The question is which biaxial strain in the (001) plane gives La2Hg3Pt3 (Amm2) a volume per atom of 21.99 Å³, with a tolerance of 0.02 Å³. Runs with PBEsol in VASP settle it. We can run the calculation only at -2.4, -1.6, -0.8 and 0 %.

We begin at 0 % and obtain 22.12 Å³. The value so far is too high. Since stretching a crystal usually gives it more volume, the next run moves to -1.6 %, which gives 21.95 Å³.

The target lies between the results at -1.6 % and at 0 %, so we run next at -0.8 %, between the two. It gives 22.04 Å³. The search ends without a setting inside the tolerance. The results for -1.6 % and -0.8 %, which are adjacent, bracket the target 21.99 Å³. Of these, -1.6 % comes closest and gives 21.95 Å³. Interpolating linearly between them yields about -1.24 % for the target.